### Strain along [1-100] under uniaxial stress needed for a given volume per atom of SrAl2GaSi (P-3m1)

For SrAl2GaSi (P-3m1), the strain along [1-100] under uniaxial stress is adjusted until the volume per atom comes to 23.075 Å³, within 0.020 Å³. The volume per atom is calculated with PET-MAD-S 1.6 in UPET. Runs are available only at -2, -1, 0, +1 and +2 %.

Starting at 0 %, the calculation gives 23.254 Å³.

So far the result is too high. Because stretching a crystal usually gives it more volume, the search moved to -2 %. That run gave 23.065 Å³.

No further runs are needed. The tolerance is met.